Reaching a wanted maximum atomic spin moment in MnPtSn (half-Heusler): a scan of the biaxial strain in the (111) plane

Using PBE in CP2K 2026.2, we search for the biaxial strain in the (111) plane that gives MnPtSn (half-Heusler) a maximum atomic spin moment of 4.03 μB, within 0.01 μB. The crystal structures had been relaxed with PBEsol before these calculations. At settings other than -2, -1, 0, +1 and +2 %, no runs could be done.

At 0 %, the first calculation gives 4.09 μB. This is too high, and one run does not show which way to go, so a second run is made at +1 %. It gives 4.11 μB. A linear estimate based on the last two runs points to about -3.0 %. We therefore run at -2 %, the closest available setting, and obtain 4.03 μB. The run at -2 % gives 4.03 μB, which meets the target of 4.03 μB. In total, three runs were needed.